Search over thickness of a film with (10-10) faces for the surface energy of Zr3Te2S (R32)

For Zr3Te2S (R32), the thickness of a film with (10-10) faces is sought at which the surface energy equals 1.026 J/m² to within 0.009 J/m². The runs are done with PBE in VASP. The available settings are limited to 3.7, 5.5, 7.4 and 9.2 Å.

The first run, at 3.7 Å, gives 0.841 J/m².
The starting setting lay at the limit of the range, and its value was below the target. All remaining candidates lay on one side of it. 5.5 Å was tried next and gave 0.869 J/m².
Still short of the target after a step in the right direction, the search moves on to 7.4 Å: 1.000 J/m².
Since the target was not yet reached, the search goes further to 9.2 Å, which gives 1.025 J/m².
This meets the target of 1.026 J/m² within the tolerance, and the search stops after four runs.